At which biaxial strain in the (10-10) plane does the c-axis lattice thermal conductivity at 300 K of BN (wurtzite) reach 519.91 W/(m K), within 10.00 W/(m K)? Calculations with PBEsol in Quantum ESPRESSO 7.5 answer this. We can run the calculation at -2, -1, 0, +1 and +2 % only.

We begin at 0 % and get 665.28 W/(m K). Too high. One point cannot show the direction. We try +2 % and get 515.47 W/(m K). The value lies within the tolerance, so we stop. By interpolation, the exact value of 519.91 W/(m K) lies at about +1.94 %.